I searched for the pressure at which the calculated lattice parameter c of TiS2 (R-3m) equals 18.3380 Å within 0.0500 Å. All runs used r2SCAN+D3(BJ) in VASP. Only a fixed set of settings could be run, namely 0, 1, 2, 3 and 4 GPa.

A first run at 0 GPa resulted in 18.6702 Å.

It is known that pressure usually shortens the lattice parameters. Because the current value was too high, this pointed to 2 GPa as the next setting, and the run there gave 18.0453 Å.

From a straight line through the previous two runs, I estimated about 1.1 GPa. The nearest setting available was 1 GPa, where the value came out as 18.3081 Å.

This falls within the tolerance, and the search was complete.